**The pressure at which MgAuSn (half-Heusler) reaches a chosen lattice parameter a**

Using PBE+D3(BJ) in CP2K 2026.2, we calculate the lattice parameter a of MgAuSn (half-Heusler) at several values of the pressure until it reaches 6.352 Å, within 0.007 Å. Calculations are available only at 0, 1.5, 3, 4.5 and 6 GPa, so the answer has to be chosen from among these settings.

The search opens with a run at 0 GPa, which gives 6.460 Å. As the value we have is too high, we use the fact that pressure usually shortens the lattice parameters to decide where to go next. This points to 1.5 GPa, for which the calculation gives 6.419 Å. Drawing a straight line through the last two results, we expect the target near 4.0 GPa. We therefore run at 4.5 GPa, the closest available setting, and obtain 6.348 Å. This meets the target of 6.352 Å within the tolerance, which ends the search.